For CsPbI3 (Pnma), we search for the shear strain between [001] and [010] that gives a mean nearest-neighbour distance of 3.2848 Å within 0.0006 Å, calculating each setting with PBEsol in VASP 6.6.1. Keep in mind that calculations are available only at 0, +1.2, +2.4 and +3.6 %, so the answer has to be one of these settings.

The first run, at +3.6 %, gives 3.2837 Å.

A value that is too low at an extreme setting leaves only one direction open. Accordingly, +2.4 % was examined next, and it gave 3.2866 Å.

Between +2.4 % and +3.6 % there is no further setting to try, and neither of them is within the tolerance of the target, which lies between their results. The best we can report is +3.6 %, giving 3.2837 Å. If we draw a straight line between the two results, it crosses 3.2848 Å near +3.1 %.